At which share of Ge replaced by Si does the lattice parameter a of BaAlGeH (P3m1) come to 4.3037 Å, within 0.0020 Å? Calculations with PET-OMAD-S, carried out in UPET, are used to answer this. The settings for which runs can be made are limited to 0, 33.3, 66.7 and 100 %. Values between or beyond these cannot be calculated.

The search begins at 0 %, where the result is 4.3326 Å. The first run, at the extreme setting, gave a value that was too high, which leaves only one direction open. The run at 33.3 % comes next and yields 4.3227 Å. Drawing a straight line through the last two points puts the target near 97 %. The next run is therefore made at 100 %, the nearest available setting, and gives 4.3024 Å. This result is acceptable within the tolerance, which ends the search.